The task is to find out at which share of F replaced by Cl the mean nearest-neighbour distance of CsPbF3 (Amm2) equals 3.020 Å, within 0.020 Å, using calculations with PBE in GPAW. For this question, the runs are limited to 0, 66.7, 83.3 and 100 %. Other settings cannot be computed here.

The calculation at 0 % comes first and gives 2.602 Å. Here is what we know so far: the first run used the end of the range, and its value is too low. The remaining settings all lie on one side of it. Trying 66.7 % next, we get 2.870 Å. The value moved towards the target but did not reach it, so we continue to 83.3 % and get 2.889 Å. Since the last step helped but fell short, the next run goes further, to 100 %. It gives 3.034 Å. This falls within the tolerance, so the search is finished.